The task is to find the share of Te replaced by Se that brings the lattice parameter a of ZnCd3Te4 (Amm2) to 4.53 Å. A deviation of up to 0.01 Å is accepted. We use r2SCAN in VASP 6.6.1. We can compute results at 0, 25, 50, 75 and 100 %, and at no other setting.

The first run, at 0 %, gives 4.55 Å. The search started from an extreme setting. That run gave a value that was too high. All remaining settings therefore lie on one side. The next choice was 25 %, which gave 4.48 Å. No setting meets the target of 4.53 Å. It falls between the results for 0 % and 25 %, which are neighbours. Both miss the tolerance. 0 % comes closest, at 4.55 Å. Linear interpolation places the target near 7 %.